# Which of the crystals of three elements has the wanted transverse speed of sound?

Consider 13 crystals of three elements. Using SevenNet-l3i5 in SevenNet, we calculate the transverse speed of sound candidate by candidate until one reaches 4.338 km/s within 0.100 km/s.

For each candidate, the mean nearest-neighbour distance has been calculated before, and we gather these values in the table below.

| candidate | structure | mean nearest-neighbour distance (Å) |
|---|---|---|
| Al5CuPt | Cm | 2.5933 |
| NaAlSi | P4/nmm | 2.7571 |
| ZrMoN2 | P-6m2 | 2.2347 |
| LiCuO2 | C2/m | 1.9232 |
| Hf3VN4 | Pm-3m | 2.2414 |
| Cu6AuSn | P4/mmm | 2.6856 |
| CrMoN2 | Cc | 2.0647 |
| LiInTe2 | R-3m | 3.0269 |
| Sc3AlO6 | R3 | 1.9904 |
| Co2Ni5Pt | P4/mmm | 2.4994 |
| GaInN2 | P3m1 | 2.0178 |
| Ta6AlSi | Pm-3 | 2.6537 |
| MgSc3O | Pm-3m | 2.4283 |

For crystals of three elements, earlier results indicate that mean nearest-neighbour distance and transverse speed of sound mostly run against each other. A larger mean nearest-neighbour distance tends to mean a smaller value of transverse speed of sound, and we let this steer the search. The search opens with Co2Ni5Pt, whose transverse speed of sound is 2.962 km/s. Since the result is too low, we choose Sc3AlO6, whose mean nearest-neighbour distance of 1.9904 Å is smaller. The calculation gives 4.655 km/s. Joining the last two results by a straight line, we expect the target near a mean nearest-neighbour distance of 2.0857 Å. The closest remaining candidate is CrMoN2, at 2.0647 Å, which yields 4.340 km/s. With this result the search ends, since the crystal matches the target of 4.338 km/s.